**Search over biaxial strain in the (001) plane for a chosen Fermi velocity of NbCoRhRu (Pmmm)**

This search sought the biaxial strain in the (001) plane giving NbCoRhRu (Pmmm) a Fermi velocity of 3.936 ×10⁵ m/s, within 0.020 ×10⁵ m/s. All runs used LDA with VASP 6.6.1. Structure relaxation had been done earlier with PBEsol. Runs were possible only at 0, +1.5, +3 and +4.5 %.

Run 1 was made at 0 % and gave 4.013 ×10⁵ m/s.

Since the opening run sat at the edge of the available settings and came out too high, only one direction was left to search. +3 % followed and returned 3.765 ×10⁵ m/s.

The last two results, joined by a straight line, pointed to about +0.9 %. The nearest setting was +1.5 %, which gave 3.935 ×10⁵ m/s.

The result fell inside the tolerance, so no further runs were made. The search took three runs.